Which of 14 crystals of space group Pmm2 that contain cobalt has a density of states near the Fermi level of 0.933 states/eV per atom, within 0.040 states/eV per atom? We calculated the density of states near the Fermi level with LDA in SIESTA, one candidate at a time. All structures used here were relaxed beforehand with PBEsol.

The known values of the mean atomic mass for the candidates are given in the following table.

```
candidate,mean atomic mass (u)
Co6NiPd,64.84
Co6PdRu,70.14
CoNi6Pt,75.77
Co2NiRh,69.87
Co6CuPd,65.45
Mn2CoNi4Pt,74.83
TiTaAl3Co3,60.82
Al4Co2NiIr,59.59
CoNiSi2,43.45
FeCo6Pd,64.48
MnCoB4,26.19
MnCoNiPt,91.91
MnCoAs,62.93
MnCoNi6,58.25
```

The choice of candidates was guided by earlier results for crystals of space group Pmm2 that contain cobalt, in which a higher mean atomic mass mostly goes with a higher density of states near the Fermi level. The calculation for Co2NiRh, taken first, gives 1.138 states/eV per atom. The value lies above the target. The next candidate, TiTaAl3Co3, has a lower mean atomic mass of 60.82 u and gives 0.932 states/eV per atom. As this value matches the target within the tolerance, the search ends with this crystal, after two runs in total.